We look for the strain along [100] under uniaxial stress at which SiGe (Imm2) has a uniaxial stress of -1.22 GPa. A deviation of up to 0.20 GPa is accepted. Each run is a Tersoff calculation with LAMMPS. The list of possible settings is fixed: -1.6, -0.8, +0.8 and +1.6 %. Runs at other settings are not possible.

At -1.6 %, the first calculation gives -2.28 GPa.

So far the result is too low. From physics, more stretching needs more tensile stress. The next setting is chosen on the side this points to. -0.8 % gives -1.15 GPa. That is within the tolerance of the target. The search ends here.